Films that contain selenium screened for a target ionisation energy

Which of 12 films that contain selenium has an ionisation energy of 4.0 eV, to within 0.1 eV? Candidates are calculated one after another with PBE in GPAW. The following table lists the mean nearest-neighbour distance of the candidates, taken from previous calculations.

```
candidate        crystal structure                     film  mean nearest-neighbour distance (Å)
Zn3Te2Se(11-20)               P3m1                    4.3 Å                                2.500
MgSe(110)              zinc blende                    6.3 Å                                2.537
CsRbLu2Se4(010)               C2/m                   10.4 Å                                2.941
Zn3Se2O(10-10)                   –   10 Å, O at the surface                                2.221
Na2Se(110)                       –  10 Å, Na at the surface                                2.892
SnPbSe2(11-20)                R-3m                    8.7 Å                                2.814
Y2Se2S(11-20)                P-6m2                    6.6 Å                                2.679
Li4SeS(11-20)                 R-3m                    4.2 Å                                2.406
ZnHgSeS(11-20)                P3m1                    4.1 Å                                2.362
GaInTeSe(100)                   C2                   12.7 Å                                2.679
Pb5Se4S(100)                  Immm                    4.4 Å                                2.824
BaPbSeS(11-20)                 R3m                    6.8 Å                                2.809
```

Earlier results for films that contain selenium show that those with a larger mean nearest-neighbour distance mostly have a lower ionisation energy. This trend guides the choice of the next candidate.

1. For the first candidate, Na2Se(110), the calculation yields 4.6 eV.
2. That is too high, so the next candidate has a larger mean nearest-neighbour distance: CsRbLu2Se4(010), at 2.941 Å. It gives 4.0 eV.

The search ends with CsRbLu2Se4(010), which gives 4.0 eV and thus lies within the tolerance. In all, two runs were made.